Here are 11 crystals that contain nitrogen. We want one whose band gap comes to 1.28 eV, within 0.10 eV. Candidates are calculated one after another with LDA in GPAW. A separate method, PBEsol, was used to relax the structures first.

The mean atomic mass of each candidate is known in advance, as the table shows:

| candidate | mean atomic mass (u) |
|---|---|
| ZnCN2 (I-42d) | 26.4 |
| Pd2NCl (P-4m2) | 65.6 |
| AlInB6N8 (Cm) | 19.9 |
| YAl2InN4 (P3m1) | 39.2 |
| Zr2TiN3 (P-3m1) | 45.4 |
| TiSiN2O (Cc) | 24.0 |
| Ga3SbPN (Cm) | 62.7 |
| Li3TlH8N4 (I-4) | 18.1 |
| Zr4HfN5 (Immm) | 61.3 |
| CaGeN2 (I-42d) | 35.2 |
| Pb2NCl (P-4m2) | 116.0 |

In earlier results for crystals that contain nitrogen, those with a higher mean atomic mass mostly had a smaller band gap. This rule shapes which candidate comes next.

First up is TiSiN2O, with a result of 2.34 eV.

This is above the target. A candidate with a higher mean atomic mass should help, and Zr2TiN3 has one, at 45.4 u. Its result is 0.00 eV.

By a linear estimate, the target sits at a mean atomic mass of about 33.7 u. The best match left is CaGeN2, whose mean atomic mass is 35.2 u. The calculation gives 2.82 eV.

The last two results define a straight line. It reaches the target at a mean atomic mass of roughly 40.8 u. YAl2InN4, at 39.2 u, is the nearest candidate left, and it gives 1.34 eV.

This crystal is the one the search was looking for.